**Target longitudinal speed of sound among crystals of space group F-43m**

It is to be determined which of 15 crystals of space group F-43m reaches a longitudinal speed of sound of 5.76 km/s, with a tolerance of 0.06 km/s. The calculations are run one candidate at a time in the unnamed plane-wave code, with HSE06.

For each candidate, the mean atomic mass is known beforehand. These values are listed here.

```json
[
  {"candidate": "HfMnIrGe", "mean atomic mass (u)": 125},
  {"candidate": "LiCoIrSi", "mean atomic mass (u)": 72},
  {"candidate": "FeCoRuGe", "mean atomic mass (u)": 72},
  {"candidate": "HfTiAl4", "mean atomic mass (u)": 56},
  {"candidate": "TiMnIrGe", "mean atomic mass (u)": 92},
  {"candidate": "ZrMnIrGe", "mean atomic mass (u)": 103},
  {"candidate": "NbRuMo2", "mean atomic mass (u)": 96},
  {"candidate": "TiNbMo2", "mean atomic mass (u)": 83},
  {"candidate": "ZrHfAl4", "mean atomic mass (u)": 63},
  {"candidate": "NbVMo2", "mean atomic mass (u)": 84},
  {"candidate": "BaCaAlRuO6", "mean atomic mass (u)": 40},
  {"candidate": "BaSrZrPdO6", "mean atomic mass (u)": 52},
  {"candidate": "MnCoRhGe", "mean atomic mass (u)": 72},
  {"candidate": "HfTaAl4", "mean atomic mass (u)": 78},
  {"candidate": "NbWMo2", "mean atomic mass (u)": 117}
]
```

Previous calculations on crystals of space group F-43m mostly show a lower longitudinal speed of sound for those with a higher mean atomic mass. The search was guided accordingly.

The first candidate is LiCoIrSi, for which 6.11 km/s is obtained. Since the value is too high, a higher mean atomic mass is looked for. NbVMo2 (84 u) is chosen and gives 5.77 km/s. The target of 5.76 km/s is met within the tolerance, so this crystal is the one that was looked for.